### Tuning the volume per atom of In5Sb4As (R3m) through the biaxial strain in the (0001) plane

The task is to find the biaxial strain in the (0001) plane at which In5Sb4As (R3m) has a volume per atom of 34.35 Å³. A deviation of 0.10 Å³ is allowed. Each run uses PET-MAD-S 1.6 in UPET. Only a fixed set of settings is available. These are 0, +1.5, +3 and +4.5 %.

We start at +4.5 %. The result is 35.75 Å³. The result so far is too high. We know that stretching a crystal usually gives it more volume. So the next run uses +1.5 %. It gives 34.30 Å³. The result agrees with 34.35 Å³ within the tolerance. The search ends after two runs.